Memo: which of the crystals that contain cobalt meets the wanted formation energy

Out of 8 crystals that contain cobalt, I want one whose formation energy comes to 0.16 eV/atom within 0.03 eV/atom. The calculations use PBE in GPAW 26.7.0, and I do them for one candidate at a time.

The mean atomic mass is already known for every candidate and is listed below.

| candidate | mean atomic mass (u) |
|---|---|
| Al4CoNi (P4/nmm) | 37.6 |
| Co3PtSi4 (R3) | 60.5 |
| Co2NiAuAs2 (P-62m) | 87.2 |
| InCo2Ni (I4/mmm) | 72.8 |
| Fe2CoPt (P2/m) | 91.4 |
| Al2FeCo (Pmc2_1) | 42.2 |
| TiAlCoRh (P4mm) | 59.2 |
| Mn2ZnCoF8 (P2/m) | 32.2 |

For crystals that contain cobalt, earlier results link a higher mean atomic mass to a higher formation energy in most cases. That guided which candidate I took. The first calculation, for Co3PtSi4, gives a formation energy of -0.48 eV/atom. Below the target, so next comes Co2NiAuAs2, whose mean atomic mass is higher at 87.2 u. It gives 0.18 eV/atom. That is within tolerance of the target, so this is the crystal the search was for.